Screening crystals of space group P4/nmm for a specified maximum lasting d-shell moment

Which of 10 crystals of space group P4/nmm has a maximum lasting d-shell moment of 0.265 μB, within 0.020 μB? The maximum lasting d-shell moment is calculated with PBEsol+DMFT in w2dynamics 1.1.5 on the bands of Quantum ESPRESSO 7.5, one candidate at a time. All calculations used structures relaxed earlier with r2SCAN. DMFT describes the paramagnet at 600 K.

Earlier calculations provide the maximum instantaneous d-shell moment listed below for each candidate.

```json
[
  {"candidate": "TaPd", "max. instantaneous moment of a d shell (μB)": 0.8},
  {"candidate": "NbCrN", "max. instantaneous moment of a d shell (μB)": 1.9},
  {"candidate": "CaFeSbF", "max. instantaneous moment of a d shell (μB)": 3.3},
  {"candidate": "CaFeAsF", "max. instantaneous moment of a d shell (μB)": 1.9},
  {"candidate": "TiVAs", "max. instantaneous moment of a d shell (μB)": 2.0},
  {"candidate": "AlCoGe", "max. instantaneous moment of a d shell (μB)": 1.3},
  {"candidate": "CaFePF", "max. instantaneous moment of a d shell (μB)": 1.7},
  {"candidate": "TiVGe", "max. instantaneous moment of a d shell (μB)": 1.8},
  {"candidate": "Cr4AlGa", "max. instantaneous moment of a d shell (μB)": 2.0},
  {"candidate": "TiCu", "max. instantaneous moment of a d shell (μB)": 1.7}
]
```

For crystals of space group P4/nmm, earlier results link a larger maximum instantaneous d-shell moment to a larger maximum lasting d-shell moment in most cases. The choice follows this rule. CaFeAsF is calculated first and gives 0.601 μB. This is too high, so the next candidate has a smaller maximum instantaneous d-shell moment: CaFePF, with 1.7 μB. It gives 0.273 μB. This is within the tolerance, and the search stops at this crystal after two runs.